What we set out to find was the strain along [010] under uniaxial stress that brought the volume per atom of TiSi (Pnma) to 15.01 Å³ within 0.01 Å³, using PBE calculations in VASP. Only the settings -1.5, 0, +1.5 and +3 % are admissible for the calculations.

We opened with a run at 0 %. It returned 14.91 Å³. Since stretching a crystal usually gives it more volume, and our value was too low, we went to +1.5 % next. It came out at 15.01 Å³. So we had hit the target within the tolerance and stopped.